## Screening crystals that contain yttrium by Debye temperature

Using PBE in the unnamed plane-wave code, I calculated the Debye temperature for one candidate at a time, to find which of 14 crystals that contain yttrium reaches 176.48 K within 20.00 K. Earlier calculations provide the volume per atom for all of the candidates, which I list here.

```json
[
  {"candidate": "Y2Si2O7 (C2/m)", "volume per atom (Å³)": 13.3},
  {"candidate": "LaY (P3m1)", "volume per atom (Å³)": 34.7},
  {"candidate": "Y2Sc3GaN6 (R3)", "volume per atom (Å³)": 14.6},
  {"candidate": "Sr2YInTe5 (Cmc2_1)", "volume per atom (Å³)": 34.9},
  {"candidate": "YNiSb (half-Heusler)", "volume per atom (Å³)": 21.5},
  {"candidate": "YCd4AsO4 (P4/mmm)", "volume per atom (Å³)": 17.4},
  {"candidate": "YGaO3 (R32)", "volume per atom (Å³)": 12.4},
  {"candidate": "YScSi2O7 (C2)", "volume per atom (Å³)": 12.5},
  {"candidate": "LaYAl2O6 (P-3m1)", "volume per atom (Å³)": 12.9},
  {"candidate": "YGa2N3 (P-3m1)", "volume per atom (Å³)": 11.4},
  {"candidate": "YSc4N5 (R-3m)", "volume per atom (Å³)": 12.1},
  {"candidate": "YPb3 (Cu3Au type)", "volume per atom (Å³)": 29.4},
  {"candidate": "La2YAl3O9 (P-3m1)", "volume per atom (Å³)": 10.8},
  {"candidate": "Y3GaO6 (R3)", "volume per atom (Å³)": 13.4}
]
```

In earlier results for crystals that contain yttrium, the volumes per atom and Debye temperatures mostly move in opposite directions, a larger volume per atom going with a lower Debye temperature. I used this when choosing among the candidates.

1. The search began with La2YAl3O9, which gave 659.33 K.
2. To bring the value down, the next crystal needed a larger volume per atom. I took Sr2YInTe5, with 34.9 Å³, and the result was 173.75 K.

This is the crystal sought. The search took two runs in total.